The target was a strain normal to the plane of −2.400 % for ZrTi3Si4 (Cmc2_1), within 0.200 %, reached by varying the biaxial strain in the (100) plane. The calculations used PET-OMat-S in UPET 0.3.1. Runs were possible only at -3, -1.5, +1.5 and +3 %.

At −1.5 %, the first run gave 1.164 %. It is known that a crystal that is stretched in a plane usually gets thinner across it. Because the current value was too high, +3 % was chosen next. It gave −2.317 %. Target met at +3 %, with −2.317 %, after two runs.